This entry records a search among 15 films with (110) faces for one with an ionisation energy of 4.63 eV, to within 0.10 eV. Candidates are calculated one after another using HSE06 in VASP. The band gap of each candidate is known from earlier calculations and is listed below.

| candidate | crystal structure | film | band gap (eV) |
|---|---|---|---|
| Cd2SeS(110) | I-42d | 6.3 Å | 2.54 |
| ZnMoO4(110) | P2/c | 10.8 Å | 3.94 |
| AlWO4(110) | C2/m | 4.8 Å | 2.20 |
| HC2N3(110) | Cmc2_1 | 11.6 Å | 4.49 |
| TaNO(110) | P2_1/c | 7.0 Å | 2.92 |
| MgZnTe2(110) | I-42d | 20.0 Å | 2.84 |
| AlInP2(110) | I-42d | 8.0 Å | 2.20 |
| GeSn4Te5(110) | I4 | 13.9 Å | 1.18 |
| YTaO4(110) | C2/c | 4.7 Å | 5.80 |
| HfO2(110) | P2_1/c | 10.8 Å | 5.28 |
| HgZnTe2(110) | I-42d | 13.4 Å | 1.60 |
| LaNbO4(110) | C2/c | 14.6 Å | 5.31 |
| Pb3TeSe2(110) | P2/m | 3.8 Å | 0.81 |
| MgZnSe2(110) | I-42d | 8.2 Å | 3.36 |
| CdSn4Se5(110) | I4/m | 13.2 Å | 0.94 |

Among films with (110) faces, a larger band gap has in earlier results mostly gone with a higher ionisation energy, and the selection is made accordingly. Starting with HC2N3(110), the result was 7.46 eV. The result exceeds the target. The next candidate is therefore Pb3TeSe2(110), whose band gap is smaller at 0.81 eV. Its result was 4.54 eV. This identifies the crystal in question, and no further candidates were examined.